Finding a crystal with a given minimum direct gap among crystals of three elements

Question: which of 8 crystals of three elements has a minimum direct gap of 1.797 eV, within 0.100 eV? The minimum direct gap is calculated for one candidate at a time with MN15-L in VASP 6.6.1. Before these calculations, each structure was relaxed with r2SCAN. Listed below, the mean atomic mass of every candidate, known beforehand.

| candidate | mean atomic mass (u) |
|---|---|
| Al4GaAs5 (I-4) | 55.2 |
| NaNbO3 (R-3) | 32.8 |
| HgCdTe2 (P3m1) | 142.1 |
| BaPtS3 (P6_3/mmc) | 85.7 |
| GeSnO4 (Pmmm) | 42.6 |
| KNbO3 (R-3) | 36.0 |
| Al4GaSb5 (I-4) | 78.6 |
| LiNbO3 (R-3) | 29.6 |

Guide for the search: in crystals of three elements, earlier results pair a higher mean atomic mass mostly with a smaller minimum direct gap. Starting with LiNbO3, the minimum direct gap comes out as 4.655 eV. Since the value is above the target, BaPtS3 follows, with its higher mean atomic mass of 85.7 u. It gives 1.385 eV. From a linear estimate the target lies at a mean atomic mass of about 78.6 u. Al4GaSb5, with 78.6 u, comes nearest of those left and gives 1.858 eV. That matches the target within tolerance. The search ends with this crystal.